We sought the strain along [110] under uniaxial stress at which the volume per atom of TiN (rock salt) reaches 9.495 Å³, within 0.009 Å³, using PBE calculations in VASP. Runs are available at -3.6, -2.4, -1.2 and 0 % and at no other settings.

The first run, at 0 %, gives 9.611 Å³. Because stretching a crystal usually gives it more volume, a result that is too high points towards -1.2 %. The calculation at that setting gives 9.551 Å³. A linear estimate based on the last two points places the target near -2.3 %. We therefore ran at -2.4 %, the closest setting available, and obtained 9.491 Å³. This lies within the tolerance, and the search ends here.